# Matching a required maximum zone-centre phonon frequency without LO shift within crystals of space group Pbca

Which of 8 crystals of space group Pbca has a maximum zone-centre phonon frequency without LO shift of 193.6 cm⁻¹, within 20.0 cm⁻¹? Maximum zone-centre phonon frequency without LO shift is calculated for one candidate at a time with r2SCAN in the unnamed plane-wave code.

The candidates and their known mean atomic mass:

| candidate | mean atomic mass (u) |
|---|---|
| SnO2 | 50.24 |
| TiO2 | 26.62 |
| SiO2 | 20.03 |
| HfO2 | 70.16 |
| ZrO2 | 41.07 |
| ZnAs | 70.15 |
| ZnSb | 93.57 |
| GeO2 | 34.88 |

In earlier results for crystals of space group Pbca, mean atomic mass and maximum zone-centre phonon frequency without LO shift mostly move in opposite directions: a higher mean atomic mass means a lower maximum zone-centre phonon frequency without LO shift. This informs which candidate is tried.

For GeO2, the first candidate, the calculation gives 851.6 cm⁻¹. The value is too high. ZnSb, whose mean atomic mass is higher at 93.57 u, is calculated next and gives 196.4 cm⁻¹. This is the crystal being searched for, and the search ends.